Which of 10 crystals that contain chlorine has a maximum zone-centre phonon frequency without LO shift of 357 cm⁻¹, within 10 cm⁻¹? To answer this, the candidates are calculated one at a time with LDA in the unnamed plane-wave code. Earlier calculations give the mean nearest-neighbour distance for every candidate. They are listed below.

```
candidate	structure	mean nearest-neighbour distance (Å)
BaBiClO2	Cmcm	2.470
Na3ClO	Pm-3m	2.371
Hg4ICl7	Pm	2.509
Sr4ICl7	Pm	2.923
Pb4ICl7	Pm	2.875
PbBiClO2	Cmcm	2.448
SrBiClO2	Cmcm	2.428
Ba2Cl2O	Ibam	2.706
CdBiClO2	Cmcm	2.401
CsPbBr2Cl	P4/mmm	3.060
```

Earlier results for crystals that contain chlorine show that those with a larger mean nearest-neighbour distance mostly have a lower maximum zone-centre phonon frequency without LO shift. This guides the choice. First, SrBiClO2 is calculated. The result is 573 cm⁻¹. The result is too high. The next candidate is Ba2Cl2O, with a larger mean nearest-neighbour distance of 2.706 Å. It gives 435 cm⁻¹. By a linear estimate, the target needs a mean nearest-neighbour distance of about 2.863 Å. Among the remaining crystals, Pb4ICl7 is closest (2.875 Å). It gives 216 cm⁻¹. No crystal met the target. The search rule and the computed values together suggest a mean nearest-neighbour distance of 2.706 Å to 2.875 Å. Every untried candidate lies outside this range. In total, three runs were made. The closest result was 435 cm⁻¹, obtained for Ba2Cl2O.